### Screening crystals of three elements for a given formation energy

Which of the 16 crystals of three elements has a formation energy within 0.10 eV/atom of -1.84 eV/atom? I calculated the candidates in turn with PBE+U, using VASP 6.6.1.

The mean atomic mass of each candidate is already known and is listed below.

```
candidate           mean atomic mass (u)
Eu2Al5Ni3 (Ibam)                    61.5
LaGd2Co2 (R-3)                     114.3
V2Ag5O6 (P-31m)                     56.7
GdMn8Fe4 (I4/mmm)                   63.1
Gd2Si3Ge (Pnma)                     78.6
MnInF4 (I4/mcm)                     41.0
Eu3Zn5Fe (R-3)                      93.2
Gd2Zr2O7 (Fd-3m)                    55.4
Gd3WC7 (Cmcm)                       67.2
NaCo3F7 (C2/c)                      30.3
DyCo3O6 (Cmmm)                      43.5
Gd5SiGe2 (Cmcm)                    119.9
Rb3V3O8 (P-3m1)                     38.4
EuHo2S4 (Pnma)                      87.2
Tl5CoF8 (R-3m)                      88.1
Gd2Ir3Pb5 (Cmc2_1)                 192.7
```

The choice of the next candidate is guided by earlier results for crystals of three elements, in which a higher mean atomic mass mostly coincided with a higher formation energy.

The first candidate is GdMn8Fe4, with a calculated formation energy of 0.03 eV/atom. Since the result is above the target, I chose a crystal with a lower mean atomic mass, namely NaCo3F7 (30.3 u), which gave -2.42 eV/atom. A linear estimate from the last two points places the target near a mean atomic mass of 38.1 u. The closest remaining candidate is Rb3V3O8, at 38.4 u, which yielded -2.41 eV/atom. Since the result is below the target, I chose a crystal with a higher mean atomic mass, namely V2Ag5O6 (56.7 u), which gave -1.25 eV/atom. Draw a straight line through the last two points. It reaches the target at a mean atomic mass of roughly 47.4 u. DyCo3O6, at 43.5 u, is the closest match left. It gives -1.89 eV/atom. This crystal is therefore the one that was sought.